# Setting the in-plane stress of WMo3N2 (C2/m): a search over biaxial strain in the (010) plane

Calculations with SevenNet-l3i5 in SevenNet determine the biaxial strain in the (010) plane at which WMo3N2 (C2/m) has an in-plane stress of -3.843 GPa, to within 0.800 GPa. The available settings are limited to -2, -1, +1 and +2 %.

The first run, at -2 %, gives -9.426 GPa. The result so far is too low, and more stretching needs more tensile stress. This points to +1 %, which gives 3.527 GPa. By a linear estimate the target lies at about -0.7 %. The next run is at the nearest available setting, -1 %: -4.196 GPa. The target is -3.843 GPa, and this result is within tolerance. The search ends after three runs.